Finding the biaxial strain in the (0001) plane that gives a target maximum zone-centre phonon frequency without LO shift for PdS (NiAs type)

Target: maximum zone-centre phonon frequency without LO shift of PdS (NiAs type) equal to 223.81 cm⁻¹ within 0.70 cm⁻¹, varying biaxial strain in the (0001) plane. Method PBEsol, code VASP 6.6.1. Only -2, -1, 0, +1 and +2 % can be run, and nothing in between.

At +2 % the result is 214.17 cm⁻¹. Result of the first run is too low, and it was taken at the outermost setting. The search therefore continues on the only side left, with +1 %, giving 219.22 cm⁻¹.

A straight line through the last two runs hits the target at about +0.1 %. The nearest available setting is 0 %, which gives 223.45 cm⁻¹. The target was 223.81 cm⁻¹, and this result is within the tolerance, which ends the search.